## Which of the crystals of space group P6_3mc has the wanted Debye temperature?

Among 13 crystals of space group P6_3mc, the one with a Debye temperature of 337 K is to be found, to within 10 K. The candidates are calculated one at a time in the unnamed plane-wave code with PBEsol. Each candidate has a known mean atomic mass, and these values are listed in the following table.

```
candidate  mean atomic mass (u)
ScAlAu                    89.64
WSiC2                     58.99
Ga2InP3                   57.86
AlGaInAs3                 72.72
AlGaInP3                  50.74
AlGaInN3                  42.26
Zn2CdO3                   48.53
AlGaInSb3                 96.13
YScCO                     40.47
Ga2InN3                   49.38
MoN                       54.98
NbNiGe                    74.74
LaAuSi                   121.32
```

In earlier results for crystals of space group P6_3mc, crystals with a higher mean atomic mass mostly showed a lower Debye temperature. Candidates are therefore picked with this trend in mind.

A value of 258 K is obtained for LaAuSi, the first candidate.

A lower mean atomic mass should bring the value up, so AlGaInSb3 is chosen, with 96.13 u. Its result is 229 K.

The rule of thumb does not hold for AlGaInSb3: its result has moved away from the target. Other factors besides mean atomic mass must play a part, and the search is continued. A lower mean atomic mass should bring the value up, so NbNiGe is chosen, with 74.74 u. Its result is 440 K.

If a straight line is drawn through the last two results, the target is expected at a mean atomic mass of about 85.18 u. The closest candidate left is ScAlAu (89.64 u), for which 331 K is obtained.

This result lies within the tolerance, and the search among the crystals is stopped here after four runs.